## Candidates for a target density of states near the Fermi level among crystals that contain tungsten

Target: a density of states near the Fermi level of 0.81 states/eV per atom, within 0.02 states/eV per atom, among 12 crystals that contain tungsten. Each candidate is calculated separately with PBE in Quantum ESPRESSO 7.5. Values of the volume per atom from earlier calculations are given for each candidate in the table below.

| candidate | structure | volume per atom (Å³) |
|---|---|---|
| ZrWN2 | Pmma | 11.19 |
| WMo3N2 | Imm2 | 12.22 |
| TaWMo2 | Heusler | 16.35 |
| Ni2WMo2 | C2/m | 13.92 |
| Ti2CoCu3W2 | I4mm | 13.92 |
| TiWSiC | R3m | 13.14 |
| Rh6WMo | P-6m2 | 14.33 |
| WSnO4 | P4/mmm | 10.79 |
| VW | CsCl type | 14.61 |
| Co6WMo | P-6m2 | 11.50 |
| WN | P6_3/mmc | 10.27 |
| Ta3W2C5 | I4/mmm | 10.91 |

The selection uses a trend seen in earlier results for crystals that contain tungsten: a larger volume per atom mostly comes with a higher density of states near the Fermi level. TiWSiC is taken first. Result: 0.74 states/eV per atom. The value is below the target. The next candidate, Ni2WMo2, has a larger volume per atom (13.92 Å³) and gives 0.67 states/eV per atom. The result for Ni2WMo2 moved away from the target, against the rule of thumb. The volume per atom is therefore not all that counts. The search continues. Since the result falls short of the target, the search turns to VW, whose volume per atom is larger, at 14.61 Å³. Its result is 0.80 states/eV per atom. This is within the tolerance of the target, so this crystal is the one sought.